# Finding the share of Cu replaced by Ni at which CuO (P4_2/mmc) reaches a target lattice parameter c

At which share of Cu replaced by Ni does the lattice parameter c of CuO (P4_2/mmc) come to 5.097 Å, within 0.007 Å? This was determined from PBEsol calculations in the unnamed plane-wave code. Within this study, runs can be made at 0, 50, 75 and 100 % and at no other setting.

Starting from 50 %, we obtain 5.002 Å. Being too low, the result alone does not indicate the way to go, so we tried 0 % next and obtained 5.092 Å. Since this result is within the tolerance, no further runs were needed. In total, the search took two runs.